Here the strain along [001] under uniaxial stress serves as the setting to be tuned. The goal is a uniaxial stress of -0.82 GPa for Lu2S3 (Pnma), within 0.20 GPa, as calculated with r2SCAN in VASP 6.6.1. The available runs cover the settings -2, -1, +1 and +2 %. No other setting can be run.

Starting at +1 %, the calculation returns 0.83 GPa.

The value obtained so far was too high. It is known that more stretching needs more tensile stress. The next run therefore used -1 %, on the side this points to. It gave -0.69 GPa.

The result meets the target of -0.82 GPa within the tolerance. No further run is needed, and the search ends after two runs.